Which of the crystals that contain gallium has the wanted minimum direct gap: work so far

Among 17 crystals that contain gallium, we want one with a minimum direct gap of 1.359 eV, accepting a deviation of up to 0.100 eV. The candidates are run one by one with HLE16 in VASP. We did not relax the structures with the same method. They had been relaxed with r2SCAN before these calculations. The mean atomic mass is already known for each candidate and is listed in the table below.

| candidate | mean atomic mass (u) |
|---|---|
| Al2Ga3InN6 (P-4m2) | 38.5 |
| Al2Ga3N5 (R3m) | 33.3 |
| Al2Ga4Sb3As3 (P3m1) | 76.9 |
| Ga2O3 (R-3c) | 37.5 |
| Mg2GaAuS4 (I-42m) | 55.4 |
| AlGaCu2Te2Se2 (C2) | 79.6 |
| Ga6SbAsP4 (C222) | 61.6 |
| Al2Ga3Sb5 (R3m) | 87.2 |
| GaAgO2 (R-3m) | 52.4 |
| Mg2GaAgS4 (I-42m) | 44.3 |
| AlGaCu2Se2S2 (C2) | 55.7 |
| Al2Ga3As5 (R3m) | 63.8 |
| GaIn3O6 (R3) | 51.0 |
| Ga5As3P2 (R3m) | 63.5 |
| ScAl2Ga3N6 (P-4m2) | 32.7 |
| YAl2Ga3N6 (P-4m2) | 36.3 |
| Al2Ga3P5 (R3m) | 41.8 |

Among crystals that contain gallium, a higher mean atomic mass has mostly gone together with a smaller minimum direct gap in earlier results. That trend helps decide which candidate to try next. For the first candidate, AlGaCu2Se2S2, the result is 1.985 eV. Too high. We therefore moved to a higher mean atomic mass and took Al2Ga3As5, with 63.8 u. It yields 1.132 eV. A linear estimate from the two most recent results gives a mean atomic mass of about 61.6 u. The nearest remaining crystal is Ga6SbAsP4, with 61.6 u, and it gives 1.276 eV. This is within the tolerance, so this crystal is the one sought.